Search for a prescribed ionisation energy among films with (100) faces

The target is an ionisation energy of 5.2 eV within 0.1 eV. Candidates are 16 films with (100) faces, calculated successively with r2SCAN in the unnamed code. Structures were relaxed beforehand with PBE. From earlier calculations, the candidates have the following band gaps:

<table>
<tr><th>candidate</th><th>crystal structure</th><th>film</th><th>band gap (eV)</th></tr>
<tr><td>SrTiO3(100)</td><td>I4/mcm</td><td>8.3 Å</td><td>2.8</td></tr>
<tr><td>Li3PSe2S2(100)</td><td>P-42_1m</td><td>6.2 Å</td><td>2.8</td></tr>
<tr><td>HfWO4(100)</td><td>P-1</td><td>5.0 Å</td><td>0.6</td></tr>
<tr><td>Al2O3(100)</td><td>Pbcn</td><td>14.2 Å</td><td>4.7</td></tr>
<tr><td>Cu2GeSe3(100)</td><td>Imm2</td><td>4.0 Å</td><td>0.8</td></tr>
<tr><td>Ge4Sn(100)</td><td>C2/m</td><td>12.1 Å, H-capped</td><td>0.6</td></tr>
<tr><td>Si2GeC(100)</td><td>Pmn2_1</td><td>10.0 Å</td><td>0.5</td></tr>
<tr><td>VO2(100)</td><td>C2/m</td><td>5.7 Å</td><td>0.4</td></tr>
<tr><td>GaIn4As5(100)</td><td>Imm2</td><td>8.6 Å</td><td>1.1</td></tr>
<tr><td>Sc2GeTe3Se(100)</td><td>Imm2</td><td>5.8 Å</td><td>1.0</td></tr>
<tr><td>CuAgAs2S2(100)</td><td>Pmn2_1</td><td>5.8 Å</td><td>1.3</td></tr>
<tr><td>Pb6Te2SeS3(100)</td><td>C2/m</td><td>19.8 Å</td><td>0.8</td></tr>
<tr><td>CuAsS(100)</td><td>Pnma</td><td>11.4 Å</td><td>0.3</td></tr>
<tr><td>SnO2(100)</td><td>P4_2/nmc</td><td>10.8 Å</td><td>0.8</td></tr>
<tr><td>KLaHf2O6(100)</td><td>Imm2</td><td>11.7 Å</td><td>4.2</td></tr>
<tr><td>In5AsN4(100)</td><td>Imm2</td><td>3.7 Å</td><td>1.4</td></tr>
</table>

Among films with (100) faces, a larger band gap has mostly gone with a higher ionisation energy in earlier results, and this guides the search. Li3PSe2S2(100) is tried first, with an ionisation energy of 6.2 eV. Too high. A smaller band gap is needed, so CuAgAs2S2(100) (band gap 1.3 eV) is calculated, giving 5.2 eV. This crystal is the one sought, and the search ends.